The search here runs through 14 crystals of two elements, looking for a density of states near the Fermi level of 0.550 states/eV per atom within 0.030 states/eV per atom. Each candidate is calculated in turn with HISS+SOC, using the unnamed code. The structures themselves come from an earlier relaxation with r2SCAN. Each candidate comes with a known mean atomic mass, shown in the following table.

```
candidate  structure  mean atomic mass (u)
CuPt3           Cmmm                   162
PdPt3           Cmmm                   173
Mo2P3          P-6m2                    57
CuRu5          P-6m2                    95
AlRu5          P-6m2                    89
Pt3Rh           Cmmm                   172
Nb2P3          P-6m2                    56
Ta2P3          P-6m2                    91
Hf3C2           R-3m                   112
In6Ni         P4/mmm                   107
NiCu3       P6_3/mmc                    62
NiRu5          P-6m2                    94
NbN        NiAs type                    53
PtIr            R-3m                   194
```

For crystals of two elements, earlier calculations suggest that the density of states near the Fermi level is mostly higher when the mean atomic mass is higher. The choice of candidates follows that trend.

1. To begin, NiCu3 is calculated. Its density of states near the Fermi level is 0.262 states/eV per atom.
2. To bring the value up, a crystal with a higher mean atomic mass is chosen: Hf3C2, at 112 u. It gives 0.424 states/eV per atom.
3. The last two points suggest, along a straight line, a mean atomic mass near 151 u. Among those left, CuPt3 is closest at 162 u, and its result is 0.537 states/eV per atom.

This is the crystal the search was looking for, found after three runs.